**Finding the strain along [1-100] under uniaxial stress for a target band gap in Ga2In6Se5S3 (P3m1)**

At which strain along [1-100] under uniaxial stress does the band gap of Ga2In6Se5S3 (P3m1) come to 1.199 eV, within 0.020 eV? This is answered with calculations in GPAW 26.7.0, using HSE06@PBE. The crystal structures had been relaxed beforehand with a different method, PBE+D3(BJ). Runs can be carried out at -3, -1.5, 0, +1.5 and +3 % and at no other settings.

A first calculation at 0 % yields 1.095 eV. The value so far is too low. The direction of change is not yet known. A run at +3 % is made to find it. It gives 0.849 eV.

A linear estimate from the last two runs puts the target near -1.3 %. The closest setting that can be used is -1.5 %. The run there gives 1.199 eV. That meets the target of 1.199 eV. No further runs are needed.